At which pressure does the density of BaTiSO2 (P4/mmm) reach 4.92 g/cm³, within 0.02 g/cm³? Runs with PBE+U in VASP 6.6.1 answer this. The available settings are 0, 2.5, 5 and 7.5 GPa. No other setting can be run.

The first run, at 7.5 GPa, gives 5.23 g/cm³. It is known that pressure raises the density. Because the current value is too high, the next run used 2.5 GPa and obtained 5.03 g/cm³. Drawing a straight line through the last two results puts the target near -0.3 GPa. The run at 0 GPa, the nearest setting, gives 4.92 g/cm³. That result is within the tolerance, and the search stops after three runs.